Calculations with PBEsol in VASP were used to determine the biaxial strain in the (001) plane at which Ag2SnPbTe4 (I-4) attains a volume per atom of 35.86 Å³, within 0.02 Å³. Within this study, runs can be made at -0.8, 0, +0.8 and +1.6 % and at no other setting.

The first run, at +0.8 %, gives 35.74 Å³.

At this stage the result was too low. It is known that stretching a crystal usually gives it more volume, so +1.6 % was chosen next, giving 35.86 Å³. The result agrees with the target of 35.86 Å³ within the tolerance, so the search stopped here.